### Selection of films that contain oxygen by minimum direct gap

The aim is to identify, among 14 films that contain oxygen, a crystal with a minimum direct gap within 0.1 eV of 2.9 eV. The minimum direct gap is obtained with PBEsol in GPAW 26.7.0 for a single candidate at a time.

The mean nearest-neighbour distance of each candidate, known from earlier calculations, is listed in the table below.

| candidate | crystal structure | film | mean nearest-neighbour distance (Å) |
|---|---|---|---|
| Y2Si2O7(010) | P2_1/c | 5.4 Å | 1.7379 |
| In2O3(0001) | R-3c | 14.6 Å | 2.0930 |
| MgHfTiO5(100) | C2/m | 10.0 Å | 1.9091 |
| CaO(001) | – | 14 Å, Ca at the surface | 2.3559 |
| ZrTiO4(100) | Pmma | 7.8 Å | 1.9193 |
| LuVO4(001) | I4_1/a | 5.5 Å | 1.7937 |
| HfTiO4(100) | I-4m2 | 3.9 Å | 1.8963 |
| GeSnO4(110) | I4_1md | 4.6 Å | 1.8806 |
| ScOF(010) | P2_1/c | 5.1 Å | 1.9473 |
| TaPO5(100) | P4/nmm | 6.5 Å | 1.6414 |
| Ge3Sn3S4O8(001) | – | 8 Å, S at the surface | 1.9948 |
| Na2ZnSnO4(010) | C2/m | 6.3 Å | 2.0757 |
| Nb2SeCO2(100) | P2_1 | 5.4 Å | 1.9700 |
| AlInO3(100) | C2/m | 6.3 Å | 1.8605 |

The choice follows a trend seen in earlier results for films that contain oxygen, in which a larger mean nearest-neighbour distance mostly goes with a smaller minimum direct gap.

1. The first candidate is GeSnO4(110), for which the minimum direct gap comes out as 2.1 eV.
2. The value lies below the target. The search therefore turns to Y2Si2O7(010), whose mean nearest-neighbour distance of 1.7379 Å is smaller, and obtains 3.8 eV.
3. The last two results, joined by a straight line, suggest a mean nearest-neighbour distance of about 1.8134 Å. Among the candidates not yet calculated, LuVO4(001) (1.7937 Å) is closest. It gives 2.9 eV.

This crystal therefore meets the requirement, and the search ends.